The aim is to find which of 10 films that contain oxygen has an ionisation energy of 7.23 eV, within 0.08 eV, calculating one candidate at a time with r2SCAN+rVV10 in the unnamed code. Each candidate's band gap, taken from earlier calculations, appears in the following table.

<table>
<tr><th>candidate</th><th>crystal structure</th><th>film</th><th>band gap (eV)</th></tr>
<tr><td>MoPbO4(001)</td><td>I4_1/a</td><td>9.0 Å</td><td>2.74</td></tr>
<tr><td>TaInO4(001)</td><td>P2/c</td><td>5.2 Å</td><td>3.39</td></tr>
<tr><td>MgTiO3(0001)</td><td>R-3</td><td>13.9 Å</td><td>4.03</td></tr>
<tr><td>AlWO4(110)</td><td>C2/m</td><td>9.7 Å</td><td>1.32</td></tr>
<tr><td>LiTaO3(11-20)</td><td>R3c</td><td>7.8 Å</td><td>3.59</td></tr>
<tr><td>Ca2SnO4(100)</td><td>Pbam</td><td>8.6 Å</td><td>2.01</td></tr>
<tr><td>BeO(100)</td><td>P4_2/mnm</td><td>11.5 Å</td><td>6.43</td></tr>
<tr><td>Cu4SeO(110)</td><td>P-43m</td><td>13.2 Å</td><td>0.53</td></tr>
<tr><td>MgSiO3(110)</td><td>Cmcm</td><td>7.7 Å</td><td>3.42</td></tr>
<tr><td>Ca4P2O(100)</td><td>I4/mmm</td><td>4.5 Å</td><td>1.29</td></tr>
</table>

Among films that contain oxygen, a larger band gap has mostly gone with a higher ionisation energy in earlier results, and the choice here follows this. The first candidate is Ca4P2O(100), with an ionisation energy of 3.18 eV. The value lies below the target. A candidate with a larger band gap is needed. BeO(100), at 6.43 eV, gives 7.21 eV. With this result the crystal that was looked for has been found.